### Choosing the biaxial strain in the (001) plane that gives ZrN (rock salt) a wanted density

The question is at which biaxial strain in the (001) plane the density of ZrN (rock salt) reaches 7.515 g/cm³, within 0.040 g/cm³. Calculations with PBEsol in VASP 6.6.1 answer it. The only settings that can be computed are -3, -1.5, 0, +1.5 and +3 %.

The search starts at 0 %. The result is 7.399 g/cm³. At this point the value is too low. The relevant fact is that stretching a crystal usually lowers its density. This points to -3 % as the next setting. The run gives 7.769 g/cm³. A straight line through the last two runs reaches the target at about -0.9 %. The nearest available setting is -1.5 %. It gives 7.581 g/cm³. The settings -1.5 % and 0 % are neighbours. The target of 7.515 g/cm³ lies between their results. Neither result is within the tolerance. The closer one comes from -1.5 %, with 7.581 g/cm³. A straight line between the two results reaches the target at about -1.0 %.